## Finding the thickness of a film with (001) faces for a set electron affinity in SrO (rock salt)

Runs with HSE06@PBE in GPAW determine the thickness of a film with (001) faces at which SrO (rock salt) has an electron affinity of 1.035 eV, within 0.004 eV. A separate method, PBE, supplies the relaxed crystal structures used here. Only the settings 7.8, 10.4, 13 and 15.6 Å are available for this search.

At 13 Å, the first calculation gives 1.042 eV. That exceeds the target. To learn which way to go, a second run at 7.8 Å follows and returns 1.120 eV.

That step led away from the target, so the search turns to 15.6 Å and obtains 1.033 eV. This lies within the tolerance, so the search stops here.